# Tuning the mean nearest-neighbour distance of ZrN (rock salt) by biaxial strain in the (001) plane

I wanted to find the biaxial strain in the (001) plane at which ZrN (rock salt) had a mean nearest-neighbour distance of 2.2652 Å, to within 0.0020 Å, and ran PBEsol calculations in Quantum ESPRESSO to find it. The calculations could only be run at 0, +1.2, +2.4 and +3.6 %.

The first run, at 0 %, gave 2.2757 Å. The result from the first run, made at an end setting, was too high. Because no setting existed past that end, the search could only continue in one direction, and +1.2 % gave 2.2649 Å. The result was within the tolerance, which ended the search after two runs.